Among 11 films with (110) faces that contain oxygen, we look for one whose ionisation energy comes to 7.32 eV, allowing 0.09 eV either way. We calculate the ionisation energy with PBEsol in the unnamed plane-wave code, one crystal at a time. Here are the candidates together with their band gaps, taken from earlier calculations.

\begin{tabular}{lrrr}
\hline
candidate & crystal structure & film & band gap (eV) \\
\hline
YPO4(110) & I4\_1/amd & 12.2 Å & 4.938 \\
In2Ge2O7(110) & C2/m & 10.5 Å & 1.694 \\
V2Mn2O7(110) & C2/m & 10.0 Å & 0.431 \\
ZnMoO4(110) & P2/c & 3.6 Å & 3.183 \\
Sn3Se3S2O(110) & – & 8 Å, O at the surface & 0.601 \\
TaCrO4(110) & I4\_1md & 7.0 Å & 0.752 \\
Sr2SnO4(110) & Cmce & 13.0 Å & 2.395 \\
Mg3Zn2O5(110) & I4/mmm & 4.2 Å & 2.168 \\
ZrTiO4(110) & C2/m & 3.7 Å & 3.812 \\
Th5Si5S4O16(110) & – & 13 Å, S at the surface & 2.083 \\
Cu4SeO(110) & P-43m & 13.2 Å & 0.362 \\
\hline
\end{tabular}

When we choose among the candidates, a pattern from earlier results helps. In films with (110) faces that contain oxygen, those with a larger band gap mostly also have a higher ionisation energy.

1. We start with Sn3Se3S2O(110), whose ionisation energy comes out as 5.84 eV.
2. Too low, so next comes Sr2SnO4(110) with a larger band gap of 2.395 eV, giving 5.32 eV.
3. The result for Sr2SnO4(110) does not follow the rule of thumb and moves away from the target. So we should not rely on the band gap alone. The search continues. Since the value is too low, a crystal with a larger band gap is chosen next. This is YPO4(110), with 4.938 eV, and it gives 7.43 eV.
4. To bring the value down, a crystal with a smaller band gap is needed. ZrTiO4(110), with a band gap of 3.812 eV, gives 7.38 eV.

This matches the target of 7.32 eV, so this crystal is the one we were looking for. The search took four runs.